## Identifying which of the crystals of space group C2 that contain phosphorus meets a set formation energy

This search looked for a crystal among 11 crystals of space group C2 that contain phosphorus whose formation energy was −0.2800 eV/atom to within 0.0300 eV/atom. Each candidate was calculated separately with PBE in CP2K.

Values of volume per atom for each candidate, taken from earlier calculations, were as follows.

```
candidate    volume per atom (Å³)
Au2AsPO8                    15.98
NaCrP2S7                    24.14
Ga2In4As5P                  27.33
Al5In3As2P6                 23.54
Nb6As5P                     17.50
TaNbP2                      15.98
In4SbAsP2                   29.84
KCrP2O7                     15.74
Zn2Sn2AsP3                  24.23
Zn2Ge2As3P                  22.98
Zn2Ge2AsP3                  21.44
```

The choice was guided by earlier results for crystals of space group C2 that contain phosphorus: in most of them, a larger volume per atom came with a higher formation energy.

For the first candidate, KCrP2O7, the calculated formation energy was −2.1822 eV/atom. Being too low, the value called for a crystal with a larger volume per atom. In4SbAsP2, at 29.84 Å³, was chosen and gave −0.2052 eV/atom. The value was too high. The search moved to a smaller volume per atom with Ga2In4As5P (27.33 Å³), which gave −0.2733 eV/atom. This crystal was within the tolerance of the target, and the search ended after three runs.